We look for the strain along [001] under uniaxial stress that gives GaN (zinc blende) a band gap of 1.485 eV, within 0.007 eV, using PBE calculations in Quantum ESPRESSO. You may choose from 0, +0.75, +1.5 and +2.25 %, and no other settings are possible.

At 0 %, the first run gives 1.567 eV. Since the starting setting was an extreme one and its result came out too high, the search can only move in one direction. Trying +0.75 % gives 1.536 eV. Drawing a straight line through the last two results gives an estimate of about +1.98 %. We run at +2.25 %, the nearest available setting, and get 1.470 eV. The target lies between the results at +0.75 % and +2.25 %, so the next run is at +1.5 %, between the two. It gives 1.504 eV. No setting meets the tolerance. The target of 1.485 eV lies between the results for +1.5 % and +2.25 %, two neighbouring settings, but neither is close enough. The closer one is +2.25 %, with 1.470 eV. A straight line between the two results reaches 1.485 eV at about +1.92 %.

All the runs from this section are collected in the following table, in the order they were carried out.

| strain (%) | band gap (eV) |
|---|---|
| 0 | 1.567 |
| 0.75 | 1.536 |
| 2.25 | 1.470 |
| 1.5 | 1.504 |